Candidates: 11 crystals of two elements. Target elastic constant C44: 89 GPa, within 5 GPa. Method: PET-OMat-S in UPET, one candidate at a time. Each candidate has a volume per atom from earlier calculations. These are listed below.

| candidate | structure | volume per atom (Å³) |
|---|---|---|
| ZrNi | CsCl type | 16.472 |
| NbMn | R-3m | 14.960 |
| ThGa12 | Fm-3m | 23.074 |
| BeSe | zinc blende | 17.369 |
| CoNi7 | Fm-3m | 10.773 |
| V3Pd | Cu3Au type | 14.023 |
| SnO2 | rutile | 12.627 |
| Pd3Ge | Cu3Au type | 15.184 |
| BN | wurtzite | 5.964 |
| LaC2 | I4/mmm | 17.098 |
| BaMg4 | I4/mmm | 31.944 |

The choice is guided by earlier results for crystals of two elements. There, a larger volume per atom usually means a lower elastic constant C44. The search starts with LaC2. The result is 8 GPa. The result falls short of the target. So the search moves to a smaller volume per atom, picking SnO2 (12.627 Å³). The result is 86 GPa. The result for SnO2 is 86 GPa, which meets the target. The search is done.